The aim is to find the biaxial strain in the (001) plane at which the strain normal to the plane of CaSn3 (Cu3Au type) equals -1.698 % to within 0.200 %. Calculations were performed with MACE-MPA-0 in MACE. Within this data set, the setting takes the values -1.5, -0.75, +0.75 and +1.5 % only.

A first run was made at +0.75 %. It gives -0.838 %.
It is known that a crystal that is stretched in a plane usually gets thinner across it. As the value so far is too high, the next run used +1.5 % and yielded -1.654 %.
This value lies within the tolerance of the target, and the search stops here.